## Searching crystals that contain tin for a chosen formation energy

The question is which of 12 crystals that contain tin has a formation energy of −1.31 eV/atom, within 0.04 eV/atom. We calculate the formation energy with PBE+D3(BJ) in GPAW 26.7.0, one candidate at a time.

For each candidate the mean atomic mass is already available, as listed below.

```
candidate,structure,mean atomic mass (u)
GeSn3Se8,P2/m,88.4
MgSnTeSe,R3m,87.4
Hf2SnS6,P-3m1,74.2
TiSn2Se5S,Cm,79.1
TiSnN2Cl2,Pmm2,44.2
GeSn2Se6,R-3,87.1
TaMo2SnSe8,P-6m2,93.6
W2Sn2Se5S3,Pm,91.3
SnSbBr,P3m1,106.8
ReMo2SnS8,P3m1,62.8
MgSn2O3,Cmc2_1,51.6
ReWSnSe6,Cm,107.0
```

For crystals that contain tin, the mean atomic mass and the formation energy have mostly risen together in earlier results: a higher mean atomic mass, a higher formation energy. That tells us where to look next.

First we calculate MgSn2O3. The result is −1.65 eV/atom. We're under the target, so the next candidate should have a higher mean atomic mass. Hf2SnS6 has 74.2 u, and it comes out at −1.32 eV/atom. That is within the tolerance, so this crystal is the one we were looking for, found after two runs.